Runs with PBEsol in VASP 6.6.1 are used to determine the strain along [0001] under uniaxial stress at which Zr3Hf4N7 (R-3m) has a density of 11.118 g/cm³, within 0.005 g/cm³. Calculations are available only at -1, -0.5, 0, +0.5 and +1 %.

Starting at 0 %, the result is 11.167 g/cm³. At this stage the result is too high. It is known that stretching a crystal usually lowers its density, so the search moved to +0.5 %, which gave 11.143 g/cm³. A straight line through the last two runs reaches the target at about +1.02 %. The nearest available setting is +1 %, which gives 11.120 g/cm³. This lies within the tolerance, so the search ends here.

Each calculation mentioned above appears in the following table, ordered as it was run.

```
strain (%)  density (g/cm³)
0                    11.167
0.5                  11.143
1                    11.120
```